The aim is to find, among 10 crystals of space group Pmc2_1, a crystal whose band gap comes to 0.9 eV within 0.1 eV. The band gap of one candidate at a time is calculated with G0W0@PBE in VASP. The calculations start from crystal structures that had previously been relaxed with PBEsol. The known mean atomic masses of the candidates are given in the table that follows.

| candidate | mean atomic mass (u) |
|---|---|
| Al2PN | 24.7 |
| GePbSeS | 97.7 |
| Ga2PN | 46.1 |
| AlGaAsP | 50.7 |
| ScBN2 | 20.9 |
| YGaN2 | 46.7 |
| Al2AsP | 40.0 |
| GaAlAs2 | 61.6 |
| GaAlN2 | 31.2 |
| GaAlP2 | 39.7 |

For crystals of space group Pmc2_1, earlier results show that the mean atomic mass and the band gap mostly move in opposite directions, with a higher mean atomic mass usually meaning a smaller band gap. This pattern guided which candidates were tried. The search begins with AlGaAsP, and the calculation gives 2.0 eV. Being above the target, this calls for a higher mean atomic mass. The next candidate is therefore GaAlAs2, whose mean atomic mass of 61.6 u leads to 1.8 eV. That result is too high, so the next candidate is a crystal with a higher mean atomic mass: GePbSeS, whose mean atomic mass is 97.7 u. It gives 0.9 eV. The search ends with GePbSeS, whose value of 0.9 eV meets the target after three runs in total.